Using GLLB-SC in GPAW, the minimum direct gap of 9 crystals that contain tin is calculated one candidate at a time until one lies within 0.10 eV of 3.21 eV. The structures used here had been relaxed with rVV10 in a previous step.

The mean atomic mass of each candidate is already known and is listed below.

```
candidate	mean atomic mass (u)
SrSnBr4 (P4/nmm)	87.66
GeSnBi4Te8 (C2/m)	146.29
SnSe (Pnma)	98.84
Ge4Sn4Te9S3 (P1)	100.50
MgGe2SnO4 (P4mm)	44.03
GeSnBi4Se8 (C2/m)	118.50
CdSnBr4 (P4/nmm)	91.79
Ge3Sn3Te3SeS2 (Cm)	91.66
GeSnBr4 (P4/nmm)	85.16
```

Among crystals that contain tin, a higher mean atomic mass has mostly gone with a smaller minimum direct gap in earlier results, and the search uses this as a guide. A first calculation for Ge4Sn4Te9S3 gives 0.81 eV. The value is too low, so we turn to GeSnBr4, whose mean atomic mass is lower at 85.16 u. Its result is 2.36 eV. Being below the target, this calls for a lower mean atomic mass. MgGe2SnO4, at 44.03 u, gives 3.24 eV. This result lies within the tolerance, so this crystal is the one looked for.